Finding the biaxial strain in the (110) plane that gives NaLaTi2O6 (P4/mmm) the wanted volume per atom

The goal is a volume per atom of 11.58 Å³ for NaLaTi2O6 (P4/mmm), with a tolerance of 0.02 Å³, and the setting we vary is the biaxial strain in the (110) plane. Each run is a PET-OMat-S+D3(BJ) calculation in UPET. We can only run the calculation at a fixed set of settings, namely -1, 0, +1 and +2 %.

We start at 0 % and get 11.71 Å³.

The current value is too high. It is known that stretching a crystal usually gives it more volume. Following that, the next setting is −1 %, with a result of 11.57 Å³.

This is close enough to the target of 11.58 Å³, and we can stop.

If we interpolate between the runs, exactly 11.58 Å³ would come at about −0.93 %.